This section follows a search for the share of K replaced by Na that brings the density of K3TaNb2O9 (Amm2) to 5.25 g/cm³, with a tolerance of 0.01 g/cm³, based on r2SCAN runs in VASP 6.6.1. Runs are available at 0, 33.3, 66.7 and 100 % and at no other settings, which means the setting in question can only be one of these.

Starting at 100 %, the calculation gives 5.18 g/cm³. The first run sat at one end of the available settings, and its value came out too low. That left settings on one side only, so the search moved to 33.3 %, which gave 5.32 g/cm³. A linear estimate from the last two results places the target near 67 %. The closest setting available is 66.7 %, where the value is 5.25 g/cm³. Since the value is within the tolerance, the search ends at this run, having used three runs in total.